In this section, the biaxial strain in the (001) plane was sought at which the density of ScN (rock salt) reached 4.42 g/cm³ to within 0.01 g/cm³. The runs were made with PBE in GPAW. Calculations could be performed at -2.25, -1.5, -0.75 and 0 %, and at these settings alone.

The search began at 0 %, where the value came out at 4.28 g/cm³. The current result was too low. As stretching a crystal usually lowers its density, the setting was moved to -1.5 %, where the value came out at 4.38 g/cm³. The last two runs, joined by a straight line, pointed to about -2.10 %. The next run was therefore made at -2.25 %, the nearest setting available, and gave 4.42 g/cm³. This result met the target of 4.42 g/cm³ within the tolerance, which ended the search after three runs.